### Screening of crystals that contain nitrogen for a given density

Task: find which of 12 crystals that contain nitrogen has a density of 4.13 g/cm³, within 0.10 g/cm³. The density is calculated for one candidate at a time with MACE-MPA-0+D3(BJ) in MACE.

The table below gives the mean atomic mass of every candidate, known in advance.

```
candidate	mean atomic mass (u)
GaIn3N4 (P-43m)	58.78
TiGeN2O (Cc)	32.90
Ti2BrN2Cl (Pmm2)	39.85
Al7InN8 (P3m1)	25.98
Al2AsCNO (R-3m)	28.48
ZrHfW2N4O4 (Cm)	63.12
Y3InN4 (C2/c)	54.70
Li7Cu2N3 (R-3m)	18.14
InN (zinc blende)	64.41
Si5GeN8 (Pm)	23.22
Ga4As2PN (I-4)	59.21
TaNO (P2_1/c)	70.32
```

Guiding rule, from earlier results for crystals that contain nitrogen: the mean atomic mass and the density mostly rise together, so a higher mean atomic mass points to a higher density.

1. Starting with Si5GeN8, the calculated density is 3.60 g/cm³.
2. Below target. The next candidate, Al2AsCNO, has a higher mean atomic mass of 28.48 u and returns 4.14 g/cm³.

That matches the target of 4.13 g/cm³, so this crystal is the one sought. The search is complete after two runs.